## Searching crystals that contain zirconium for a wanted density

Which of 14 crystals that contain zirconium has a density of 6.778 g/cm³, within 0.100 g/cm³? We calculate the density for one candidate at a time, with r2SCAN in the unnamed plane-wave code.

Each candidate's mean atomic mass is already available:

| candidate | structure | mean atomic mass (u) |
|---|---|---|
| ZrC | NiAs type | 51.62 |
| ZrTi | P-3m1 | 69.55 |
| BaSrZrHfO6 | Pmmm | 59.07 |
| ZrCoGe2 | P4/nmm | 73.85 |
| ZrSiGe2O8 | Cmm2 | 32.71 |
| ZrHfSi2O8 | Cmmm | 37.82 |
| ZrNb2C | P6_3/mmc | 72.26 |
| ZrTi2VSi4 | Pmm2 | 43.78 |
| Zr2N | rutile | 65.48 |
| YZrN2 | R-3m | 52.04 |
| Sr2ZrPbO6 | Amm2 | 56.97 |
| ZrTa2SiC4 | P3m1 | 66.16 |
| ZrTiPb2O6 | I4mm | 64.95 |
| ZrNbRuC | P-6m2 | 74.30 |

Earlier results show a rule for crystals that contain zirconium: if the mean atomic mass is higher, the density is mostly higher too. The choice follows this rule. Starting with ZrTa2SiC4, we get a density of 8.053 g/cm³. Since the value is too high, the next candidate has a lower mean atomic mass: ZrC with 51.62 u, giving 6.573 g/cm³. Fitting a straight line to the last two points suggests a mean atomic mass of about 53.63 u. The candidate closest to that is YZrN2 (52.04 u): 6.572 g/cm³. This is a step in the wrong direction: YZrN2 breaks the rule of thumb. More than mean atomic mass matters here, and we keep looking. Since the value is too low, the next candidate has a higher mean atomic mass: Sr2ZrPbO6 with 56.97 u, giving 6.413 g/cm³. The rule of thumb fails for Sr2ZrPbO6: its result moved away from the target. The mean atomic mass is not the whole story, so we go on. Since the value is too low, the next candidate has a higher mean atomic mass: BaSrZrHfO6 with 59.07 u, giving 6.802 g/cm³. That is close enough to the target of 6.778 g/cm³, so this crystal is the answer.